At which strain along [010] under uniaxial stress does the transverse strain of Al3InN4 (Cm) reach -0.82 %, within 0.08 %? I answer this with PBEsol calculations in VASP. The settings I can compute are limited to -3, -1.5, +1.5 and +3 %.

The first run, at -3 %, gives 0.76 %. Result so far: too high. It is known that a crystal that is stretched in one direction usually shrinks across it, which points to -1.5 %. That run gives 0.39 %. A straight line through the last two runs reaches the target at about +3.4 %. The nearest available setting is +3 %, which gives -0.81 %. This meets the target within the tolerance, which ends the search after three runs.